## H4C8N (P-1): adjusting pressure to reach a set lattice parameter b

We looked for the pressure at which H4C8N (P-1) has a lattice parameter b of 8.05 Å, to within 0.02 Å, using HSE06+D3(BJ) in VASP. The possible settings were 0, 1, 2 and 3 GPa, and runs were restricted to these.

A first run was made at 0 GPa and gave 8.32 Å. Because pressure usually shortens the lattice parameters and the last result was too high, the next setting followed directly: 1 GPa. Its run gave 8.14 Å. The last step went the right way but not far enough, so the next run was at 3 GPa, further on. It gave 7.96 Å. A linear estimate from the last two runs gave about 2.0 GPa. At 2 GPa, the nearest available setting, the result was 8.04 Å. This was within the tolerance, so the search ended after four runs.